Our task is to find, among 9 films that contain cobalt, a crystal whose density of states near the Fermi level is 0.60 states/eV per atom, within 0.02 states/eV per atom. Each candidate is calculated in turn with PBEsol, using SIESTA.

For each candidate, the table lists the mean nearest-neighbour distance from earlier calculations.

| candidate | crystal structure | film | mean nearest-neighbour distance (Å) |
|---|---|---|---|
| HfFeCo2(110) | – | 9 Å, Fe at the surface | 2.4417 |
| CoNiAs2(11-20) | P-3m1 | 7.2 Å | 2.3108 |
| Al5CoNi4(110) | P4/mmm | 8.0 Å | 2.4264 |
| CoPt2Mo(110) | – | 8 Å, Mo at the surface | 2.5826 |
| CoNiCu2(110) | Pmmm | 4.1 Å | 2.3483 |
| Mn2Fe3Co5(010) | – | 10 Å, Mn at the surface | 2.3966 |
| CoPdSn2(10-10) | P-3m1 | 3.4 Å | 2.5503 |
| CoCuSn2(10-10) | P-3m1 | 13.8 Å | 2.5234 |
| AlCo2Si2(10-10) | P-3m1 | 10.2 Å | 2.2691 |

To choose the next candidate, we use a trend seen in earlier results for films that contain cobalt: where the mean nearest-neighbour distance is larger, the density of states near the Fermi level is mostly higher as well.

Starting with CoNiCu2(110), we obtain 1.16 states/eV per atom.

Since we are above the target, we choose a crystal with a smaller mean nearest-neighbour distance. AlCo2Si2(10-10), at 2.2691 Å, gives 0.49 states/eV per atom.

By a straight-line estimate, we want a mean nearest-neighbour distance of about 2.2821 Å. The remaining candidate closest to this is CoNiAs2(11-20), at 2.3108 Å, and it gives 0.60 states/eV per atom.

This crystal meets the requirement, which completes the search.